The question to be answered is which of 13 crystals of space group P-3m1 has a bulk modulus of 266.05 GPa, within 10.00 GPa. The bulk modulus is calculated for one candidate at a time with r2SCAN in the unnamed code. Earlier calculations provide the mean nearest-neighbour distance for every candidate, as given in the following table.

```
candidate	mean nearest-neighbour distance (Å)
ZrNbC2	2.3169
HfTa2C3	2.2488
SiGe5	2.4258
CuAgSn2	2.6900
ZrHf2C2N	2.2874
TaNb2C3	2.2295
Hf2TaC2N	2.2580
YAl2N3	2.1412
YIn2N3	2.3643
AlGaCu2O4	1.8777
VWC2	2.1417
YGa2N3	2.2039
CuAgSb2	2.7277
```

Earlier results for crystals of space group P-3m1 show a tendency for a larger mean nearest-neighbour distance to go with a lower bulk modulus, and this tendency guides the search.

The first candidate chosen is YIn2N3. Its bulk modulus is calculated as 176.75 GPa.

Since the result falls short of the target, the next candidate should have a smaller mean nearest-neighbour distance. VWC2 is chosen (2.1417 Å), and 337.24 GPa is obtained.

From a linear estimate based on the last two results, the target should be met at a mean nearest-neighbour distance near 2.2404 Å. The closest candidate left is HfTa2C3, with 2.2488 Å, for which 307.45 GPa is obtained.

This is too high, so a crystal with a larger mean nearest-neighbour distance is taken next: ZrNbC2, whose mean nearest-neighbour distance is 2.3169 Å. It gives 268.86 GPa.

This crystal meets the target within the tolerance, and no further candidates are examined after four runs.